Our task is to find, among 10 films that contain zirconium, a crystal with a density of states near the Fermi level of 0.67 states/eV per atom, within 0.04 states/eV per atom. Each candidate is calculated in turn with PBEsol, using Quantum ESPRESSO. Before starting, we list the mean nearest-neighbour distance of each candidate, which is known from earlier calculations.

| candidate | crystal structure | film | mean nearest-neighbour distance (Å) |
|---|---|---|---|
| Zr3CN(0001) | R-3 | 15.8 Å | 2.2102 |
| Zr2ZnAl2Ni(010) | C2/m | 5.7 Å | 2.5574 |
| Zr2Ag(001) | I4/mmm | 12.1 Å | 2.9615 |
| Zr4CN(100) | Cmmm | 7.6 Å | 2.2387 |
| Zr6BCN2(0001) | – | 10 Å, B at the surface | 2.2264 |
| Zr2HfNbN4(11-20) | P-6m2 | 6.2 Å | 2.1075 |
| Zr6CN5(010) | Cmmm | 13.7 Å | 2.2354 |
| Zr2Ti2CrN5(010) | Immm | 6.5 Å | 2.1102 |
| Zr3Hf(11-20) | P-6m2 | 4.8 Å | 2.9751 |
| Zr4AuP(101) | P4/mcc | 8.3 Å | 2.6679 |

Earlier results for films that contain zirconium show that those with a larger mean nearest-neighbour distance mostly have a higher density of states near the Fermi level, and this guides our choice among the candidates.

The first candidate is Zr4AuP(101), and the calculation gives a density of states near the Fermi level of 1.05 states/eV per atom.

This is too high, so a crystal with a smaller mean nearest-neighbour distance is chosen next: Zr4CN(100), with a mean nearest-neighbour distance of 2.2387 Å. It gives 0.76 states/eV per atom.

Since the result is too high, Zr3CN(0001) comes next. Its mean nearest-neighbour distance of 2.2102 Å is smaller. The calculation gives 0.68 states/eV per atom.

This crystal thus meets the target of 0.67 states/eV per atom within the tolerance, and the search is complete after three runs.